## Searching crystals of three elements for a chosen band gap

To find a band gap of 2.954 eV, within 0.100 eV, among 14 crystals of three elements, we evaluate the candidates one at a time with PBE in Quantum ESPRESSO. The crystal structures rest on a relaxation with PBEsol, carried out before the present calculations.

Each candidate's mean atomic mass is known in advance, as the following table shows.

| candidate | structure | mean atomic mass (u) |
|---|---|---|
| NiPtGe3 | P3m1 | 94.33 |
| HfGe5N8 | I-4 | 46.69 |
| Al3Pt4Ir | P3m1 | 131.69 |
| CaCdSn | P-62m | 90.40 |
| SnPbO3 | I4/m | 74.78 |
| SnSiO4 | F-43m | 35.13 |
| CdCO3 | R-3c | 34.48 |
| Li8TiO6 | R-3 | 13.29 |
| Si2GeO6 | C222 | 24.98 |
| HfTi3O8 | P-4m2 | 37.51 |
| ZrNb3O8 | I-42m | 41.49 |
| Al5CoRh4 | P4/m | 60.55 |
| Pb3SeS2 | P-3m1 | 127.45 |
| VMoN2 | P3m1 | 43.73 |

Among crystals of three elements, a higher mean atomic mass mostly goes with a smaller band gap, as earlier results show. The search uses this to pick candidates.

For the first candidate, HfGe5N8, the calculation gives 1.528 eV. The value lies below the target, and Li8TiO6, with a lower mean atomic mass of 13.29 u, comes next. The calculation yields 3.475 eV. The linear estimate from the two latest results points to a mean atomic mass near 22.23 u. The closest remaining candidate is Si2GeO6, at 24.98 u, which yields 4.676 eV. For Si2GeO6, the value moves the wrong way despite its mean atomic mass, which shows the limits of the rule of thumb. The search continues. Since the value is too high, the search moves to VMoN2, whose mean atomic mass is higher at 43.73 u. Its result is 0.000 eV. A linear estimate calls for a mean atomic mass of about 31.88 u. The nearest candidate still untried is CdCO3, at 34.48 u, and its result is 2.883 eV. With this result, the search has found the crystal it looks for.